The question is which of 15 crystals that contain cadmium has a longitudinal speed of sound of 2.982 km/s, to within 0.070 km/s. The longitudinal speed of sound is calculated for one candidate at a time with VASP at the r2SCAN level. The mean atomic mass is already known for every candidate and is listed in the following table.

```
candidate,mean atomic mass (u)
MgCdSeS (Pmm2),62
In2CdTe4 (I-4),122
MgCd (R-3m),68
Cd3HgSeS3 (P3m1),89
AlCdPS (R3m),51
Cd2HgTe3 (P3m1),135
Cd4TeSeS2 (I-4),90
Cd2SeS (I-42d),84
CdHg5Se6 (P31m),132
Cd2SeS (Pmn2_1),84
CdSnP2 (I-42d),73
Cd2TeS (P4/mmm),96
In2CdSnAsP3 (Cm),79
CdTe (P6_222),120
MgCdTe2 (P-3m1),98
```

Earlier results for crystals that contain cadmium show that those with a higher mean atomic mass mostly have a lower longitudinal speed of sound, and this guides the choice of candidate.

The first candidate is Cd2SeS (I-42d), whose longitudinal speed of sound comes out at 3.893 km/s.

Being too high, the result points towards a higher mean atomic mass. The choice falls on CdTe (120 u), which gives 3.259 km/s.

The next candidate, CdHg5Se6, has a higher mean atomic mass, namely 132 u, since the last result was too high. Its value is 3.021 km/s.

The target of 2.982 km/s is matched to within the tolerance, and the search among the crystals stops here.